Calculations with PBEsol in GPAW were used to determine the biaxial strain in the (001) plane for which AlFe2Mo (I4/mmm) reaches a mean nearest-neighbour distance of 2.5261 Å, within 0.0010 Å. Calculations are available only at 0, +0.75, +1.5 and +2.25 %, so the answer is limited to these settings.

The first run, at +1.5 %, gives 2.5350 Å.

The value so far is too high, and since stretching a crystal usually moves its atoms apart, the next run moved to 0 %, which gave 2.5180 Å.

A linear estimate from the last two runs points to about +0.71 %. We used +0.75 %, as near to this as possible, and found 2.5262 Å.

This is within the tolerance, which ends the search after three runs.

For reference, the runs just described are summarised below in the order in which they were performed.

```
strain (%)  mean nearest-neighbour distance (Å)
1.5                                      2.5350
0                                        2.5180
0.75                                     2.5262
```